## Tuning the volume per atom of LaNi5 (P6/mmm) through the share of Ni replaced by Pt

We look for the share of Ni replaced by Pt that brings the volume per atom of LaNi5 (P6/mmm) to 18.9 Å³, with a tolerance of 0.2 Å³. The calculations use PBE as implemented in VASP. The choice is restricted to the settings 0, 20, 60, 80 and 100 %, since runs are possible at these values only.

Our first run is at 0 % and gives 14.4 Å³. With the first run already at an end of the range and its value too low, there was just one direction left to go. Moving that way to 60 % gave 17.2 Å³. A linear estimate from the last two results puts the target near 96 %. We therefore run at 100 %, the closest available setting, and obtain 19.0 Å³. This is close enough to the target of 18.9 Å³, within the tolerance, and the search ends after three runs.

The runs discussed so far are gathered below, listed in the sequence in which they were done.

```
share replaced (%)  volume per atom (Å³)
0                                   14.4
60                                  17.2
100                                 19.0
```